Finding a crystal with a wanted band gap among crystals that contain lanthanum

This search goes through 10 crystals that contain lanthanum looking for a band gap of 1.30 eV within 0.20 eV. The band gap of each candidate comes from a separate LDA calculation in Quantum ESPRESSO 7.5. Before these calculations, the crystal structures had been relaxed with r2SCAN.

We already have the mean atomic mass of all candidates. Here it is:

| candidate | structure | mean atomic mass (u) |
|---|---|---|
| La3Ni2B2N3 | I4/mmm | 59.8 |
| LaTiAlPbO6 | P4/nmm | 51.7 |
| LaNbS4 | I4_1/a | 60.0 |
| LaCrO3 | R-3c | 47.8 |
| KLaZrHfO6 | I-4 | 54.4 |
| LaNbO4 | I4_1/a | 49.3 |
| LaNbSe4 | I4_1/a | 91.3 |
| La2BeSb2Se | P-6m2 | 101.6 |
| LaVO4 | I4_1/amd | 42.3 |
| LaInPd2 | P6_3/mmc | 116.6 |

The search draws on a trend seen in earlier results for crystals that contain lanthanum: a higher mean atomic mass mostly comes with a smaller band gap.

First up is LaNbSe4. The calculation gives a band gap of 0.75 eV. We need to go up, so we try La3Ni2B2N3, whose mean atomic mass of 59.8 u is lower. The calculation gives 0.00 eV. With La3Ni2B2N3, the result moved away from the target. The mean atomic mass is a useful guide here, but not a complete one. We need to go up, so we try LaCrO3, whose mean atomic mass of 47.8 u is lower. The calculation gives 1.12 eV. This is the crystal we were looking for, and the search ends here.